**Selecting from crystals of three elements by target minimum direct gap**

Target: a minimum direct gap of 2.87 eV, within 0.20 eV, among 13 crystals of three elements. Each candidate is calculated in turn using HSE06 in VASP 6.6.1. The geometries used were relaxed with PBEsol in advance. The mean atomic mass of each candidate is already known and is listed below.

```
candidate     structure  mean atomic mass (u)
SrCd2P2           P-3m1                 74.88
LiGaO2           Pna2_1                 27.17
Ca2ZnN2          I4/mmm                 34.71
ZrSnO4               C2                 45.66
ZnSiO3             Pnma                 28.29
TiSi3O8            P3m1                 21.68
AgBiO2             P4mm                 87.21
TaCu3Te4          P-43m                110.25
YAl5N6             P2/m                 25.65
In2AsP             Pmm2                 83.88
SiGeSn2           P-4m2                 84.53
TiCoAs     half-Heusler                 60.57
AlBN2             P-4m2                 16.45
```

Among crystals of three elements, a higher mean atomic mass has mostly gone with a smaller minimum direct gap in earlier results. The choice follows this.

1. Candidate one is ZrSnO4: 4.36 eV.
2. Too high, so the search moves to a higher mean atomic mass and takes SrCd2P2, with 74.88 u. The result is 1.66 eV.
3. Drawing a straight line through the last two points gives a mean atomic mass of roughly 61.79 u. Nearest among the rest is TiCoAs (60.57 u), yielding 2.80 eV.

Target met: TiCoAs gives 2.80 eV, after three runs in all.